# Tuning the minimum direct gap of TiO2 (P4_2/mnm) by strain along [001] under uniaxial stress

At which strain along [001] under uniaxial stress does the minimum direct gap of TiO2 (P4_2/mnm) come to 1.831 eV, to within 0.004 eV? Calculations with revPBE in Quantum ESPRESSO are used to find out. Only the settings 0, +1, +2 and +3 % can be run.

A first calculation at +3 % yields 1.806 eV. Because the first run was made at an end setting and gave a value below the target, the search can continue on one side only. The next run uses +1 % and gives 1.864 eV.

A straight line through the last two runs reaches the target at about +2.1 %. The nearest available setting is +2 %, which gives 1.833 eV. This is within the tolerance, and the search ends.

All runs are summarised below in the order of execution.

| strain (%) | minimum direct gap (eV) |
|---|---|
| 3 | 1.806 |
| 1 | 1.864 |
| 2 | 1.833 |